# Thickness of a hydrogen-capped film with (110) faces and the ionisation energy of GeSn (zinc blende)

The task is to find the thickness of a hydrogen-capped film with (110) faces at which GeSn (zinc blende) has an ionisation energy of 4.87 eV, to within 0.02 eV. Calculations with PBE+D3(BJ), run in VASP, are used for this. All calculations used structures previously relaxed with PBEsol. The admissible settings are 4.3, 6.5, 8.6 and 10.8 Å, and no values between them are computed.

The search starts at 10.8 Å. The result there is 4.41 eV.

An extreme setting was used first, and the value it produced is below the target. Because no setting lies further out, the search proceeds inward to 6.5 Å, which gives 4.60 eV.

The direction was right, but the value is still short of the target. A run further along, at 4.3 Å, gives 4.87 eV.

Since this value is within the tolerance, no further run is needed. In total, the search took three runs.

In order of execution, the runs described above are as follows.

| thickness (Å) | ionisation energy (eV) |
|---|---|
| 10.8 | 4.41 |
| 6.5 | 4.60 |
| 4.3 | 4.87 |